Finding a crystal with the required net spin moment per atom among crystals that contain nitrogen

Find which of 11 crystals that contain nitrogen has a net spin moment per atom within 0.060 μB of 0.556 μB. Each candidate is calculated in turn, using PW91 in FLEUR. The geometries used here come from relaxations with PBE. From earlier calculations, the densities of states near the Fermi level of the candidates are as follows.

| candidate | structure | DOS within 0.2 eV of the Fermi level (states/eV per atom) |
|---|---|---|
| Ti2CrCN2 | P-3m1 | 0.30 |
| Mn2Fe2N | Cmmm | 1.08 |
| Nb3CrN4 | R-3m | 0.49 |
| Cd2Co6CN | P4/mmm | 1.03 |
| CrInCN | P4/mmm | 0.50 |
| Mn6Cd2CN | P4/mmm | 0.74 |
| FeN | rock salt | 1.31 |
| CrW3N4 | R-3m | 0.44 |
| Mn2Co2N | Cmmm | 0.70 |
| TaCrN2 | Pmm2 | 0.47 |
| MnIr3N | Pm-3m | 0.84 |

For crystals that contain nitrogen, earlier results show the net spin moment per atom is mostly larger where the density of states near the Fermi level is higher. That points the way.

We begin with TaCrN2, which gives 0.049 μB. Too low, so Mn6Cd2CN is tried next, with its higher density of states near the Fermi level of 0.74 states/eV per atom. Result: 1.800 μB. The linear estimate for the density of states near the Fermi level is about 0.55 states/eV per atom. The nearest candidate left is CrInCN (0.50 states/eV per atom), giving 0.615 μB. That matches the target within the tolerance, and the search is complete after three runs.